Which share of As replaced by Sb gives SnAs (rock salt) a mean nearest-neighbour distance of 2.9036 Å within 0.0010 Å? Calculations with PBE in VASP answer this. The accessible settings are limited to 0, 33.3, 66.7 and 100 %.

The first run, at 0 %, gives 2.9011 Å.

At the end of the range, the first run fell short of the target. That leaves the settings on one side only. With 33.3 %, the result is 2.9041 Å.

With the result this close to 2.9036 Å, within the tolerance, no further runs are needed. The search took two runs.

Interpolation between the runs puts the exact value of 2.9036 Å at about 27.7 %.